Using VASP with r2SCAN, candidates from 12 crystals that contain germanium are calculated one by one until the effective electron mass matches 0.26 mₑ within 0.01 mₑ. Structures were not relaxed with the method used here but earlier, with rev-vdW-DF2. From earlier calculations, the band gap is already known for each candidate:

| candidate | band gap (eV) |
|---|---|
| Ge8TeSe5S2 (Pm) | 0.798 |
| GeBi2Te3Se (R3m) | 0.425 |
| GeBi3SbSe7 (P3m1) | 0.430 |
| ScGeSb3Te7 (P3m1) | 0.397 |
| Ge2SnTeSe2 (P3m1) | 0.451 |
| Ge4Se3S (Pc) | 0.981 |
| GeSn3O4 (P2_1) | 1.716 |
| GeBi3SbS7 (P3m1) | 0.760 |
| GeBi2Te4 (R-3m) | 0.725 |
| Ge7SnSe8 (Cm) | 0.855 |
| GeSnTeSe (Pmc2_1) | 0.547 |
| GeBi3SbTe7 (P3m1) | 0.508 |

Earlier results for crystals that contain germanium show that those with a larger band gap mostly have a larger effective electron mass, and this guides the choice.

As a first candidate, GeBi2Te3Se gives 0.17 mₑ. Too low. A larger band gap is needed, so Ge8TeSe5S2 (0.798 eV) is next, giving 0.26 mₑ. Since the result lies within the tolerance, the search is over and this crystal is the one sought.